### On the share of Te replaced by S required for a chosen mean nearest-neighbour distance in Te (Pm-3m)

At which share of Te replaced by S does the mean nearest-neighbour distance of Te (Pm-3m) come to 3.206 Å, within 0.030 Å? This question is addressed by SevenNet-l3i5 calculations performed with SevenNet. Runs are available exclusively at 0, 37.5, 75 and 100 %, and no intermediate settings were examined.

At 37.5 %, the first run returns 2.999 Å. The value so far is below the target. To establish the direction of change, a second run is made at 100 %, returning 2.572 Å. From a linear estimate through the last two points, the target should lie at roughly 7 %. At 0 %, the closest available setting, we obtain 3.197 Å. This value meets the target within the tolerance, and no further calculations are required.